This section determines the thickness of a film with (100) faces for which Ti2N (rutile) attains a surface energy of 2.790 J/m², to within 0.004 J/m², using PBE calculations in Quantum ESPRESSO. For this question, the available settings are 5, 7.4, 9.9 and 12.4 Å. Runs at any setting in between cannot be made.

At 5 Å, the first run gives a value of 2.631 J/m². The search began at one of the two extreme settings, and the value obtained there was too low. This leaves only the settings on a single side as options, and 7.4 Å was run next. It gave 2.724 J/m². The last step went in the right direction but not far enough, so the next run is made further on, at 9.9 Å. It gives 2.779 J/m². The change was in the right direction, though too small, and the setting is therefore taken further, to 12.4 Å. The result is 2.790 J/m². The value now agrees with the target of 2.790 J/m² within the tolerance, and the search is complete after four runs.